# Determination of the strain along [100] under uniaxial stress that yields a prescribed density in ZrTi3Si8 (C222)

At which strain along [100] under uniaxial stress does the density of ZrTi3Si8 (C222) come to 4.288 g/cm³, within 0.007 g/cm³? This is determined below with PET-OMat-S in UPET 0.3.1. The settings considered here are restricted to -2, -1, 0, +1 and +2 %.

An initial run is made at −2 % and results in 4.356 g/cm³.

It is known that stretching a crystal usually lowers its density. With the current value too high, the calculation was therefore repeated at −1 %, which yielded 4.322 g/cm³.

A straight line through the last two runs reaches the target at about 0.0 %. The nearest available setting, 0 %, gives 4.288 g/cm³.

This lies within the tolerance, and the search was concluded after three runs.